Using PBEsol in the unnamed plane-wave code, we calculate the density of states near the Fermi level of 13 crystals of 5 elements one at a time until one comes to 0.357 states/eV per atom, within 0.030 states/eV per atom. The following table collects the mean nearest-neighbour distance of the candidates, as found in earlier calculations.

| candidate | structure | mean nearest-neighbour distance (Å) |
|---|---|---|
| ZnCu2PbSe2S2 | Fmm2 | 2.3508 |
| AlGaCu2Rh2Ru2 | P4mm | 2.5400 |
| BaSrHfNbO6 | F-43m | 2.1969 |
| Ti2Al2Cu2PdPt | P-4m2 | 2.6287 |
| Ni2PdIrSi2Ge2 | Pm | 2.3490 |
| Ba2NiCu2Se2O2 | I4/mmm | 2.3413 |
| Ni2PdPtSi2Ge2 | Pm | 2.3507 |
| Co3Mo3Si2GeSn | Pm | 2.3342 |
| Nb3Ru3Si2GeSn | Pm | 2.4625 |
| Nb3Ir3Si2GeSn | Pm | 2.4872 |
| ZrHfTa2NbC5 | Imm2 | 2.2339 |
| AlGaCo2Cu2Ru2 | P4mm | 2.4785 |
| Sr2CoCu2S2O2 | I4/mmm | 2.2580 |

Earlier results for crystals of 5 elements show that those with a larger mean nearest-neighbour distance mostly have a higher density of states near the Fermi level. This guides the choice of the next candidate.

The first candidate is Nb3Ru3Si2GeSn, with a density of states near the Fermi level of 0.537 states/eV per atom. The result lies above the target. We therefore move to Ni2PdPtSi2Ge2, with a smaller mean nearest-neighbour distance of 2.3507 Å, and obtain 0.350 states/eV per atom. So this crystal is the answer, matching 0.357 states/eV per atom closely enough.